Searching sheets that contain nitrogen for a target minimum direct gap

Using LDA in VASP 6.6.1, we calculate the minimum direct gap of 9 sheets that contain nitrogen one at a time until one lies within 0.10 eV of 3.65 eV. Previous calculations provide the mean nearest-neighbour distance of each candidate. The table lists them.

```
candidate,mean nearest-neighbour distance (Å)
ZrHfI2N2,2.42
ZrHfN2Cl2,2.30
TiBrN,2.17
BN,1.44
In4N3Cl3,2.21
Ga4N3Cl3,1.94
Al4N3Cl3,1.91
AlN,1.79
GaN,1.82
```

For sheets that contain nitrogen, earlier results link a larger mean nearest-neighbour distance to a smaller minimum direct gap in most cases. The choice of candidates follows this rule.

1. For BN, the first candidate, the calculation gives 4.60 eV.
2. We need a lower value and therefore a larger mean nearest-neighbour distance. The next candidate, AlN (1.79 Å), yields 3.67 eV.

The search ends with this crystal, which meets the target after two runs.